Which of these 12 crystals of space group Pm has a maximum zone-centre phonon frequency without LO shift of 230.92 cm⁻¹, within 20.00 cm⁻¹? Each candidate is calculated in turn, with PET-OMat-S in UPET 0.3.1. Candidates and their known mean atomic mass:

```
candidate      mean atomic mass (u)
TaSi5Ge3C3                       48
ZrSi3Ge2C2                       43
AlNi2Cu3                         56
Zr4Sb5P3                         89
Nb3Ru3Si2GeSn                    83
Fe2CoPtB4                        51
Ti4PdPt3Si8                      69
Ni3Ag3Mo2                        86
Nb2W3C2N3                        80
AlIn2SbN2                        68
Co3PtGe4                         83
Mg3Zn2Cd3Te8                     98
```

Among crystals of space group Pm, earlier results link the two properties. When the mean atomic mass is higher, the maximum zone-centre phonon frequency without LO shift is mostly lower. The choice follows this. The search begins with Fe2CoPtB4, whose maximum zone-centre phonon frequency without LO shift is 688.58 cm⁻¹. The result is above the target. So the next pick is Ni3Ag3Mo2, with a higher mean atomic mass of 86 u. It gives 232.11 cm⁻¹. Ni3Ag3Mo2 gives 232.11 cm⁻¹. This meets the target of 230.92 cm⁻¹. The search took two runs.